**The biaxial strain in the (001) plane that gives Ti2PdIrSi4 (Pm) a chosen density**

The target is a density of 7.025 g/cm³ for Ti2PdIrSi4 (Pm), within 0.009 g/cm³. The setting to vary is biaxial strain in the (001) plane. Each run uses PBE in VASP. The settings at which a calculation may be performed are restricted to -3, -1.5, 0, +1.5 and +3 %.

The search begins at 0 %. There the value is 7.142 g/cm³. So far the result was too high. It is known that stretching a crystal usually lowers its density. That pointed to +1.5 % as the next setting. The run gave 7.085 g/cm³.

The last two runs give a straight line. That line hits the target at roughly +3.1 %. So the next run is at +3 %. It yields 7.022 g/cm³. The value is close enough to the target. No further runs are needed.